**A search of crystals of the NiAs type for a specified bulk modulus**

Among 12 crystals of the NiAs type, we look for a bulk modulus of 85 GPa, within 8 GPa, by computing one candidate at a time with PET-OMat-S in UPET 0.3.1.

The table below gives the volume per atom of every candidate from earlier calculations.

```
candidate	volume per atom (Å³)
MoAs	16.28
AlAg	16.87
PtSb	21.36
CoBi	18.98
FeSe	16.82
MoC	10.50
TiAs	17.76
AuBi	26.27
AuSn	23.86
ZrSe	19.97
GeSn	25.37
TaC	11.82
```

The choice of candidates follows a trend seen in earlier results for crystals of the NiAs type. In these, a larger volume per atom usually comes with a lower bulk modulus.

1. The search begins with TiAs, which yields 112 GPa.
2. A larger volume per atom should lower the result, so we calculate CoBi, with 18.98 Å³, and find 88 GPa.

This crystal fulfils the criterion, which concludes the search.